### Selection of a crystal by substitution energy from barium-doped crystals

Calculations with PET-OMat-S in UPET are made for one candidate at a time, to find which of 11 barium-doped crystals has a substitution energy of 1.66 eV within 0.20 eV. Values of the change in volume per atom, obtained in earlier calculations, are given for each candidate in the following table.

```
candidate,crystal structure,defect,change in volume (%)
SrPtSi,P2_13,"Ba-doped, cell of 24 atoms",1.1
SrAl4,I4/mmm,"Ba-doped, cell of 25 atoms",1.3
SrSi2,P4_132,"Ba-doped, cell of 48 atoms",0.6
K2TaNbO6,Fm-3m,"Ba-doped, cell of 40 atoms",1.0
KCu4S3,P4/mmm,"Ba-doped, cell of 32 atoms",-0.8
MgO2,Pa-3,"Ba-doped, cell of 48 atoms",4.8
K4ZnAsP,R3m,"Ba-doped, cell of 28 atoms",0.4
LaAl2Ge2,P-3m1,"Ba-doped, cell of 30 atoms",1.7
KNaTiF6,F-43m,"Ba-doped, cell of 36 atoms",0.4
CsCdF3,R-3m,"Ba-doped, +3% biaxial strain in the (111) plane, cell of 40 atoms",-0.4
La2TiZnO6,R-3,"Ba-doped, cell of 30 atoms",1.6
```

Earlier results for barium-doped crystals show that a larger change in volume per atom mostly goes with a higher substitution energy. This is used to guide the choice.

The search starts with Ba-doped K4ZnAsP, giving −0.63 eV. As the value is too low, Ba-doped LaAl2Ge2 is calculated next, its change in volume per atom being larger at 1.7 %. The result is 0.82 eV. This is too low, so a crystal with a larger change in volume per atom is taken next: Ba-doped MgO2, with 4.8 %. It gives 1.72 eV. With this result, the search is concluded. This crystal meets the target.